# Searching sulfur-doped crystals for a given change in volume per atom

Among 13 sulfur-doped crystals, I looked for one with a change in volume per atom of 1.1 %, within 0.2 %, calculating one at a time with GFN1-xTB in tblite. Earlier calculations already give the distance to the site's neighbours of every candidate, listed below.

```
candidate,crystal structure,defect,mean distance to neighbours (Å)
AlP,wurtzite,"S-doped, cell of 36 atoms",2.44
In5AsP4,R3m,"S-doped, cell of 40 atoms",2.61
GaInP2,R3m,"S-doped, cell of 28 atoms",2.54
Ti4VCrC4,C2/m,"S-doped, cell of 30 atoms",2.25
HfTi4N5,C2/m,"S-doped, cell of 30 atoms",2.34
TiN,I4/mmm,"S-doped, +0.75% biaxial strain in the (001) plane, cell of 32 atoms",2.32
Ti2N,I4_1/amd,"S-doped, cell of 30 atoms",2.34
Al4GaAs5,Imm2,"S-doped, cell of 30 atoms",2.45
ScIn5N6,R3,"S-doped, cell of 24 atoms",2.45
GaAs,I-4m2,"S-doped, −3% biaxial strain in the (001) plane, cell of 32 atoms",2.48
NbMo3Se8,Pmm2,"S-doped, cell of 24 atoms",2.46
B2PN,Cm,"S-doped, cell of 24 atoms",1.98
AlGa5As6,R3,"S-doped, cell of 24 atoms",2.49
```

For sulfur-doped crystals, previous results suggest that the distance to the site's neighbours and the change in volume per atom mostly move in opposite directions. Candidates with a larger distance to the site's neighbours should therefore have a smaller change in volume per atom, and I chose on that basis.

S-doped HfTi4N5 came first and gave 4.6 %. With the result too high, S-doped In5AsP4 came next because of its larger distance to the site's neighbours (2.61 Å). It gave 0.5 %. Going by a straight line through the last two results, a distance to the site's neighbours of about 2.57 Å should hit the target. That made S-doped GaInP2, with 2.54 Å, the next choice, and it gave 1.1 %. This one fits, and the search ended after three runs.